## Setting the volume per atom of Ge3Sn3N8 (C2) by strain along [100] under uniaxial stress

This search determines the strain along [100] under uniaxial stress that brings the volume per atom of Ge3Sn3N8 (C2) to 13.448 Å³ (tolerance 0.005 Å³). Each run is a PBE calculation in GPAW 26.7.0. Runs are available only at -0.5, 0, +0.5 and +1 %.

The search starts at 0 %, where the value is 13.376 Å³. The last result is too low. Given that stretching a crystal usually gives it more volume, the search continues with +0.5 %. The result there is 13.414 Å³. The last two results, joined by a straight line, point to about +0.95 %. We run the nearest available setting, +1 %, and obtain 13.449 Å³. The search is complete after three runs, since this value is within the tolerance.